### Setting the biaxial strain in the (0001) plane for a target Fermi velocity in CoAg (P3m1)

The task is to find the biaxial strain in the (0001) plane at which CoAg (P3m1) has a Fermi velocity of 4.86 ×10⁵ m/s, within 0.01 ×10⁵ m/s. Calculations with PBEsol, run in VASP, provide the answer. The available runs cover -1.5, -1, -0.5 and 0 % and nothing in between.

We start at -1.5 % and obtain 4.95 ×10⁵ m/s. The search began at one boundary of the settings, where the value proved too high. Moving to the only side left, it tries -1 % and finds 4.86 ×10⁵ m/s. The value meets the target of 4.86 ×10⁵ m/s within the tolerance. The search is complete after two runs.